### Searching crystals of two elements for a wanted mean nearest-neighbour distance

The target was a mean nearest-neighbour distance of 2.7269 Å, within 0.0300 Å. The candidates were 10 crystals of two elements. I calculated one at a time, with LAK in VASP 6.6.1. The mean atomic mass is already known for every candidate. Here it is:

```
candidate  structure  mean atomic mass (u)
SiGe2           C2/m                    58
AlF3       ReO3 type                    21
SnO2            Pa-3                    50
LiBi          P4/mmm                   108
ZrSe       NiAs type                    85
W2Mo            Fmmm                   155
VRu        CsCl type                    76
IrSb3           Im-3                   139
TaW2            Fmmm                   183
BP          wurtzite                    21
```

For crystals of two elements, earlier results show a clear trend. A higher mean atomic mass usually means a larger mean nearest-neighbour distance. So I picked candidates with that in mind.

First up was IrSb3. The result was 2.6703 Å.

The value was too low, so the next candidate needed a higher mean atomic mass. W2Mo has 155 u. Its result was 2.7547 Å.

That matches 2.7269 Å within the tolerance. This is the one. It took two runs.